# Finding the biaxial strain in the (0001) plane that gives a target density for TaNbAl10 (P312)

For TaNbAl10 (P312), I searched for the biaxial strain in the (0001) plane that gives a density of 4.482 g/cm³ within 0.006 g/cm³, using PBE in VASP. Only 0, +0.75, +1.5 and +2.25 % can be run, and nothing in between.

The initial calculation at +1.5 % gives 4.525 g/cm³.

The value so far is too high. Since stretching a crystal usually lowers its density, the next setting to try is +2.25 %, which gives 4.485 g/cm³.

That is close enough to 4.482 g/cm³ to be within the tolerance, so no further runs are needed.